The strain along [100] under uniaxial stress at which PdPtSiGe (Pm) reaches the wanted mean nearest-neighbour distance

We looked for the strain along [100] under uniaxial stress that brings the mean nearest-neighbour distance of PdPtSiGe (Pm) to 2.4658 Å, with a tolerance of 0.0005 Å, using PBEsol in SIESTA. The runs were limited to 0, +0.8, +1.6 and +2.4 %, so no other settings were available to us.

The run at 0 % comes out at 2.4561 Å. Since stretching a crystal usually moves its atoms apart and our value was too low, it made sense to try +1.6 % next. That run gave 2.4623 Å. A linear estimate based on the last two runs gives about +2.50 %. We ran +2.4 %, as close to that as possible, and obtained 2.4657 Å. This is close enough to 2.4658 Å, and we are done after three runs.